The question was which of 8 crystals of space group P4mm that contain tellurium reaches a Young's modulus of 131.8 GPa within 3.0 GPa, and we answered it by calculating one candidate at a time with PET-OMat-S in UPET.

For each candidate the volume per atom is already known from earlier calculations:

| candidate | volume per atom (Å³) |
|---|---|
| LaSmSb2Te2 | 30.430 |
| SrHfSb2Te2 | 29.065 |
| Cu3TeSe | 18.123 |
| ScNbGe2Te2 | 21.105 |
| ScTaGe2Te2 | 21.083 |
| CrTeO6 | 13.358 |
| LaCeSb2Te2 | 30.589 |
| Ba2Sr2TeSe3 | 36.360 |

Earlier results for crystals of space group P4mm that contain tellurium show that those with a larger volume per atom mostly have a lower Young's modulus, which guides the choice among these candidates. A first calculation for ScNbGe2Te2 yields a Young's modulus of 126.4 GPa. The result is under the target, so the next choice was ScTaGe2Te2, with its smaller volume per atom of 21.083 Å³. It gives 131.8 GPa. The result falls within the tolerance, so this is the crystal the search was looking for.